Screening crystals that contain silver for a chosen effective electron mass

The target is an effective electron mass of 0.19 mₑ, within 0.03 mₑ. The candidates are 13 crystals that contain silver. Each is calculated in turn with PBEsol in GPAW. The table gives the minimum direct gap for each candidate. These values come from earlier calculations.

```
candidate,minimum direct gap (eV)
KNa4AgSb2 (R-3m),1.0
AlGa3Ag4Se8 (C2),0.4
GaAgSeS (I2_12_12_1),0.6
Ag2HgGeS4 (I-4),0.3
ScAgSe2 (R3m),1.4
Rb2AgBiCl6 (Fm-3m),2.6
ScAgO2 (R-3m),2.7
AlAgTe2 (I-42d),1.1
KAgB2H8 (P3m1),3.2
NaAgCl2 (P4/mmm),3.3
Rb2AgSbBr6 (Fm-3m),1.8
ScAgO2 (R3m),1.9
Ag2CO3 (P2_1/m),1.1
```

For crystals that contain silver, minimum direct gaps and effective electron masses mostly rise together in earlier results. So a larger minimum direct gap points to a larger effective electron mass. The choice follows this rule.

1. The first candidate is ScAgSe2. Its effective electron mass comes out as 0.61 mₑ.
2. This is too high. So a crystal with a smaller minimum direct gap comes next. That is AlGa3Ag4Se8, with a minimum direct gap of 0.4 eV. It gives 0.06 mₑ.
3. The last two results define a straight line. It reaches the target at a minimum direct gap of roughly 0.6 eV. The nearest candidate left is GaAgSeS, at 0.6 eV, which gives 0.08 mₑ.
4. This is too low. So a crystal with a larger minimum direct gap comes next. That is KNa4AgSb2, with a minimum direct gap of 1.0 eV. It gives 0.50 mₑ.

The search ends without a match. The results so far and the search rule place the wanted crystal at a minimum direct gap between 0.6 eV and 1.0 eV. None of the untried candidates lies in that range. The closest result is that of GaAgSeS, at 0.08 mₑ.